### The ionisation energy of YScAlN3 (P3m1) as a function of thickness of a film with (11-20) faces: search for the target value

At which thickness of a film with (11-20) faces does the ionisation energy of YScAlN3 (P3m1) come to 3.41 eV, within 0.01 eV? This is answered by PBEsol calculations carried out in Quantum ESPRESSO. Results can be obtained at 4.8, 6.4, 8 and 9.5 Å and at no intermediate or additional settings.

The calculation at 9.5 Å yields 3.21 eV. With the end of the range already tried and found too low, the remaining settings all lay on one side. Of these, 8 Å was chosen next. It gave 3.22 eV.

Not far enough yet. The next run is made further on, at 6.4 Å, and gives 3.41 eV. The target of 3.41 eV is thus met within the tolerance, and the search is concluded after three runs.